**Solution: choosing the share of Se replaced by S that gives GaSe (single layer) its wanted lattice parameter a**

Using PBE in VASP 6.6.1, runs at several settings of share of Se replaced by S are made until the lattice parameter a of GaSe (single layer) lies within 0.0100 Å of 3.6754 Å. The setting must be one of 0, 25, 50, 75 and 100 %, as no other runs are possible.

The first run, at 0 %, gives 3.8169 Å. At the outermost setting the value was already too high. The remaining settings therefore all lie on one side, and 25 % comes next, giving 3.7693 Å. Next comes 75 %, the available setting nearest to 74 %, where a straight line through the last two runs reaches the target. It gives 3.6745 Å. This is within the tolerance, so the search ends here.